## Matching a wanted formation energy within a set of crystals of space group P-31m

Among 12 crystals of space group P-31m, one with a formation energy of −0.354 eV/atom, within 0.080 eV/atom, is sought. Calculations with r2SCAN in VASP are run one candidate at a time.

The volume per atom of every candidate is known from earlier calculations. We list them below.

```
candidate  volume per atom (Å³)
CaW2O6                    13.04
CaZnTe2                   28.57
MgZnTe2                   25.06
LiAlPb2O6                 11.34
LiInPb2O6                 13.05
PbSb2O6                   14.71
SrBi2S6                   28.18
Li2SnF6                   10.55
W2C                       12.52
CaZn5Te6                  25.25
SrGeTeS6                  25.00
LiGaPb2O6                 11.81
```

Earlier results for crystals of space group P-31m show a trend. Those with a larger volume per atom mostly have a higher formation energy. We use this to guide the choice.

The first candidate is LiGaPb2O6. Its formation energy comes out at −1.287 eV/atom. This is under the target. Next is PbSb2O6, with a larger volume per atom of 14.71 Å³. The result is −1.625 eV/atom. For PbSb2O6, the value moved away from the target. The rule of thumb fails here, and the volume per atom alone does not decide the result. The search continues. Since the value is too low, we move to a larger volume per atom. The candidate is MgZnTe2 (25.06 Å³), which gives −0.583 eV/atom. Joining the last two results by a straight line points to a volume per atom near 27.33 Å³. SrBi2S6 is nearest among those left, with 28.18 Å³, and gives −0.389 eV/atom. This is the crystal we were looking for. No more candidates are needed.